The aim here is a volume per atom of 19.921 Å³ for MoSe2 (P6_3/mmc), to within 0.050 Å³, by adjusting the biaxial strain in the (0001) plane. Each trial is a calculation with PBE+D3(BJ) in GPAW. It helps to keep in mind that the calculations cover just -1.5, -0.75, 0, +0.75 and +1.5 %, and nothing beyond these settings.

Starting at 0 %, the calculation returns 19.677 Å³.

It is known that stretching a crystal usually gives it more volume. Because the result obtained so far is too low, the next run uses +0.75 %, and it yields 19.922 Å³. This is close enough to the target of 19.921 Å³, so the search stops after two runs.